We search 13 crystals of space group P-3m1 for a Young's modulus of 66 GPa, within 9 GPa, running MACE-MPA-0 in MACE for one candidate at a time.

The candidates and their mean nearest-neighbour distance, as found in earlier calculations, are these:

| candidate | mean nearest-neighbour distance (Å) |
|---|---|
| TaAlN2 | 2.090 |
| ScGa3Cu4O8 | 1.914 |
| LuInCu2O4 | 1.946 |
| HfMoP2 | 2.502 |
| Al3NiCu2 | 2.520 |
| Zr3HfRu2N6 | 2.227 |
| MgZn2P2 | 2.508 |
| Fe3Co4Ni2Si3 | 2.417 |
| SnPb2S3 | 2.970 |
| YAl2BiO6 | 1.962 |
| Ba3CaRu2S9 | 2.601 |
| Cd2PbS3 | 2.794 |
| Ba3HfTi2O9 | 2.185 |

For crystals of space group P-3m1, earlier results show that the Young's modulus is mostly lower where the mean nearest-neighbour distance is larger. We let this guide the search. The first candidate is Ba3HfTi2O9, with a Young's modulus of 247 GPa. The last value is too high. A larger mean nearest-neighbour distance points to Cd2PbS3, at 2.794 Å, which gives 67 GPa. That matches the target within the tolerance. This crystal is the one we were looking for.